### Finding the strain along [001] under uniaxial stress at which NbSn2 (Fddd) reaches a target transverse strain

We want a transverse strain of −0.3 % for NbSn2 (Fddd), within 0.1 %. The setting to change is the strain along [001] under uniaxial stress. All runs are PBEsol calculations in the unnamed code. The available settings are -2.4, -1.2, +1.2 and +2.4 %. Runs at any other setting are not possible.

The first run, at −1.2 %, gives 0.3 %. So far the result is too high. Because a crystal that is stretched in one direction usually shrinks across it, the next setting is +2.4 %. It gives −0.6 %.

A linear estimate puts the target at about +1.2 %. We choose the nearest setting, +1.2 %. The run gives −0.3 %. The value matches −0.3 % within the tolerance, and no further run is needed.

The following table collects the runs described above. The first run made is at the top.

| strain (%) | transverse strain (%) |
|---|---|
| −1.2 | 0.3 |
| 2.4 | −0.6 |
| 1.2 | −0.3 |